The biaxial strain in the (11-20) plane at which Ti3Co7Mo3 (R3m) reaches a given density

For Ti3Co7Mo3 (R3m), the density should be 8.694 g/cm³, within 0.020 g/cm³. Which biaxial strain in the (11-20) plane gives this? PBEsol calculations in the unnamed code are used to find out. The available settings are -1.5, -0.75, 0, +0.75 and +1.5 %, and no others.

Start at 0 %. The result is 8.775 g/cm³. The value so far is too high. We know that stretching a crystal usually lowers its density. So the next setting is +1.5 %. It gives 8.608 g/cm³. The last two runs give a straight line. It reaches the target at about +0.73 %. We run at +0.75 %, the nearest setting, and get 8.691 g/cm³. This meets the target 8.694 g/cm³. No further runs are needed.